Screening crystals of space group Amm2 for a specified minimum direct gap

Aim: to find which of 13 crystals of space group Amm2 has a minimum direct gap of 2.11 eV, within 0.07 eV. The minimum direct gap is calculated with LDA in CP2K, one candidate at a time. Values of formation energy from earlier calculations are given for all candidates in the table below.

\begin{tabular}{lr}
\hline
candidate & formation energy (eV/atom) \\
\hline
AlB5P3N3 & -0.25 \\
Ga8As5P3 & -0.36 \\
Al4SbAs3 & -0.39 \\
In2IBr & -0.81 \\
KScTi2O6 & -3.26 \\
Mg3Zn5O8 & -2.04 \\
Al4As3P & -0.53 \\
ZrTiPb2O6 & -2.65 \\
ZnSn3O4 & -1.32 \\
Al2GaB3N6 & -0.55 \\
KScSn2O6 & -2.18 \\
GaB5P3N3 & -0.19 \\
Al3B3PN5 & -0.80 \\
\hline
\end{tabular}

The choice is guided by earlier results for crystals of space group Amm2: in most of them, a higher formation energy is accompanied by a smaller minimum direct gap. First to be calculated is Ga8As5P3, with 0.87 eV. This is too low, so a crystal with a lower formation energy is taken next: Mg3Zn5O8, with -2.04 eV/atom. It gives 1.39 eV. Since the value lies below the target, KScTi2O6 is chosen for its lower formation energy of -3.26 eV/atom. Its result is 2.97 eV. The last two results, taken on a straight line, point to a formation energy of about -2.60 eV/atom. The next candidate is therefore ZrTiPb2O6 (-2.65 eV/atom), giving 2.07 eV. The crystal sought has thus been found, and the search is complete.